### Screening crystals of three elements for a set value of minimum direct gap

Which of 12 crystals of three elements has a minimum direct gap of 6.218 eV, within 0.200 eV? The minimum direct gap is calculated with B3LYP in the unnamed code, one candidate at a time. All structures had been relaxed with r2SCAN before these calculations.

Listed below is the mean atomic mass, already available, for each candidate.

| candidate | mean atomic mass (u) |
|---|---|
| Sn2Sb2O7 (Fd-3m) | 54 |
| MgZn4O5 (I4/mmm) | 37 |
| ScTaO4 (P2/c) | 48 |
| BaWS4 (I4_1/a) | 75 |
| LiCuS (P6_3/mmc) | 34 |
| AgGaS2 (P3m1) | 60 |
| YSc2N3 (Cmcm) | 37 |
| GaAgO2 (P3m1) | 52 |
| Si3GeO8 (C2/m) | 24 |
| Sn2As2O7 (Fd-3m) | 45 |
| BaWSe4 (I4_1/a) | 106 |
| Si3SnO8 (C2/m) | 28 |

In earlier results for crystals of three elements, the mean atomic mass and the minimum direct gap mostly move in opposite directions: a higher mean atomic mass comes with a smaller minimum direct gap. The search uses this.

Starting with MgZn4O5, the result is 4.590 eV.

The result falls short of the target. The next candidate should have a lower mean atomic mass, and Si3GeO8, at 24 u, is chosen. It yields 6.414 eV.

The result matches the target of 6.218 eV within the tolerance. This crystal is the one looked for.